Runs with r2SCAN+D3(BJ) in VASP are to find the pressure at which the lattice parameter a of HfPtTe2Se2 (P2/m) is 6.292 Å, within 0.010 Å. Only 0, 1, 2 and 4 GPa are available as settings.

First run at 0 GPa: 6.433 Å. The value is too high. Since pressure usually shortens the lattice parameters, the next setting is 2 GPa, which gives 6.293 Å. The target of 6.292 Å is met within tolerance, so the search stops here.